Target: a band gap of 0.94 eV for Ag2GePbTe4 (Ama2), within 0.01 eV. Variable: biaxial strain in the (001) plane. Method: HSE06@PBE in GPAW. All crystal structures come from a prior relaxation with r2SCAN. The available settings are limited to -2.4, -1.6, -0.8 and 0 %.

The search begins at −0.8 %, with a result of 0.97 eV. This is above the target. To find which way to go, a second run follows at 0 %. It gives 1.00 eV. By a linear estimate the target lies at about −1.60 %. The next run is at the nearest available setting, −1.6 %: 0.93 eV. The result lies within tolerance. Total: three runs.

Runs, in order of execution:

```json
[
  {"strain (%)": -0.8, "band gap (eV)": 0.97},
  {"strain (%)": 0, "band gap (eV)": 1.00},
  {"strain (%)": -1.6, "band gap (eV)": 0.93}
]
```